The following runs, performed with PBEsol in VASP 6.6.1, seek the pressure that brings the volume per atom of Al2CO (P-6m2) to 10.319 Å³, with a tolerance of 0.020 Å³. Calculations are available only at the following settings: 0, 3, 6 and 9 GPa.

The initial setting is 0 GPa, and the corresponding result is 10.501 Å³. So far the result is too high. It is known that pressure lowers the volume per atom. The search therefore moves to 6 GPa, which yields 10.174 Å³. A linear estimate based on the last two results places the target near 3.3 GPa. The closest setting that can be used is 3 GPa, and it yields 10.331 Å³. With this result inside the tolerance, the search is complete after three runs.